Screening of point defects in crystals that contain germanium for a given maximum gap near the Fermi level

This report covers a search among 9 point defects in crystals that contain germanium for a maximum gap near the Fermi level of 1.60 eV within 0.04 eV. Each candidate is calculated separately with PBE in CP2K. For each candidate, the change in volume per atom from earlier calculations is as follows.

\begin{tabular}{lrrr}
\hline
candidate & crystal structure & defect & change in volume (\%) \\
\hline
SiGe & wurtzite & Al-doped, cell of 36 atoms & 0.557 \\
ZrPtGe & half-Heusler & Ta-doped, cell of 24 atoms & -0.674 \\
GeO2 & P3\_221 & 16.7\% N & 1.352 \\
HfGeSn2O8 & Cmm2 & Sb-doped, cell of 24 atoms & 1.713 \\
Si3Ge & Pm & Al-doped, cell of 24 atoms & 0.574 \\
SiGeN2O & P2\_1 & 8.33\% S & 3.145 \\
Ge2SnTe2Se & P3m1 & Cl-doped, cell of 24 atoms & -0.836 \\
SiGe5 & I-4m2 & B-doped, cell of 30 atoms & -2.820 \\
Si7Ge & P-43m & As-doped, cell of 32 atoms & -0.334 \\
\hline
\end{tabular}

Earlier results for point defects in crystals that contain germanium show that those with a larger change in volume per atom mostly have a larger maximum gap near the Fermi level. This guides the choice of candidates.

The first candidate is GeO2 with 16.7% N. Its maximum gap near the Fermi level comes out as 1.16 eV. The value falls short of the target. Next is SiGeN2O with 8.33% S, which has a larger change in volume per atom (3.145 %). Result: 1.60 eV. The search ends here with this crystal. Total: two runs.